A screen of crystals of space group P6/mmm by formation energy

The runs below search 12 crystals of space group P6/mmm for one whose formation energy is 0.363 eV/atom, allowing 0.050 eV/atom either way. Each run covers one candidate and uses r2SCAN+rVV10 in the unnamed plane-wave code.

Earlier calculations give the volume per atom for every candidate, as shown in the following table.

```json
[
  {"candidate": "CuC6", "volume per atom (Å³)": 8.7},
  {"candidate": "ThZn2", "volume per atom (Å³)": 21.1},
  {"candidate": "NbSi2", "volume per atom (Å³)": 14.5},
  {"candidate": "NiC6", "volume per atom (Å³)": 8.2},
  {"candidate": "ScZn3C2", "volume per atom (Å³)": 12.0},
  {"candidate": "ThV2H2", "volume per atom (Å³)": 12.6},
  {"candidate": "LaIr3Pb2", "volume per atom (Å³)": 21.0},
  {"candidate": "ThNi2", "volume per atom (Å³)": 17.9},
  {"candidate": "Ru6MoSi6", "volume per atom (Å³)": 13.9},
  {"candidate": "LaIr3Ge2", "volume per atom (Å³)": 17.5},
  {"candidate": "LaIr3Si2", "volume per atom (Å³)": 16.7},
  {"candidate": "YZn3C2", "volume per atom (Å³)": 12.7}
]
```

Among crystals of space group P6/mmm, earlier results suggest that the formation energy mostly falls as the volume per atom rises. The search uses this to choose the next candidate. The search begins with ThV2H2, which gives 0.034 eV/atom. That is below the target. The next candidate therefore has a smaller volume per atom: CuC6, at 8.7 Å³, which gives 0.392 eV/atom. This crystal fits the search, and no further candidates are needed.